At which pressure does AlRu (CsCl type) attain a maximum zone-centre phonon frequency without LO shift of 353.92 cm⁻¹ within 2.00 cm⁻¹? I address this question with PBEsol in VASP 6.6.1. Calculations were feasible at 0, 3, 6 and 12 GPa and at no other setting.

I begin at 0 GPa, where I find 322.69 cm⁻¹. My first result, obtained at one limit of the settings, was below the target. With only one direction left to explore, I ran 6 GPa next and obtained 339.04 cm⁻¹. From a linear estimate based on the last two runs, I expect the target near 11.5 GPa. I run the closest available setting, 12 GPa, and obtain 354.00 cm⁻¹. This is close enough to 353.92 cm⁻¹ to meet the tolerance, and I stopped there.